ZnBeS2 (P-4m2): finding the strain along [001] under uniaxial stress that gives a target minimum direct gap

Using HSE06 in VASP, we searched for the strain along [001] under uniaxial stress at which ZnBeS2 (P-4m2) has a minimum direct gap of 4.090 eV, within 0.006 eV. All structures were first relaxed with PBEsol. Only -3.6, -2.4, -1.2 and 0 % are available as settings for the runs.

A first calculation at 0 % yields 4.173 eV. The result of the first run was too high. That run used a setting at the end of the range, so only one side was left to search. With -1.2 %, the value was 4.133 eV. A straight line through the last two runs reaches the target at about -2.5 %. The nearest available setting is -2.4 %, which gives 4.094 eV. This lies within the tolerance, which ends the search after three runs.